**Screening crystals that contain nitrogen for a given effective hole mass**

Using the unnamed code with r2SCAN+D3(BJ), the effective hole mass is calculated for candidates from 11 crystals that contain nitrogen, one at a time, until one reaches 3.628 mₑ within 0.090 mₑ.

Earlier calculations give the following values of band gap for the candidates.

| candidate | structure | band gap (eV) |
|---|---|---|
| Hf2GeN4 | I-42d | 2.09 |
| YScAlN3 | P3m1 | 0.70 |
| ScInN2 | R-3m | 2.27 |
| HgH4C3Br2N | P-1 | 2.79 |
| HgH4C3NCl2 | P-1 | 2.95 |
| H2SeC4N | P2_1/c | 2.95 |
| YSc2GaN4 | I4/mmm | 0.89 |
| SiC3N4 | Pm | 1.78 |
| H4CN2O | P2_12_12 | 6.01 |
| Ga2InN3 | Cmc2_1 | 1.44 |
| Y3AlN4 | Pm | 2.21 |

In earlier work on crystals that contain nitrogen, those with a larger band gap were mostly found to have a larger effective hole mass. Candidates are picked with this in mind. The search starts with HgH4C3Br2N, which gives 1.214 mₑ. The result lies below the target. The next choice, H4CN2O, has a larger band gap of 6.01 eV and gives 3.629 mₑ. H4CN2O meets the target with 3.629 mₑ, after two runs.